The question is at which biaxial strain in its plane the mean nearest-neighbour distance of GaSe (single layer) reaches 2.4646 Å, within 0.0007 Å, and PBEsol calculations in GPAW 26.7.0 are used to find it. Only -0.8, 0, +0.8 and +1.6 % are available as settings for the runs.

The search begins at 0 %, which gives 2.4552 Å. The value so far is too low, and since stretching a crystal usually moves its atoms apart, the next setting to try is +1.6 %, which gives 2.4646 Å. This is close enough to the target of 2.4646 Å, and the search ends after two runs.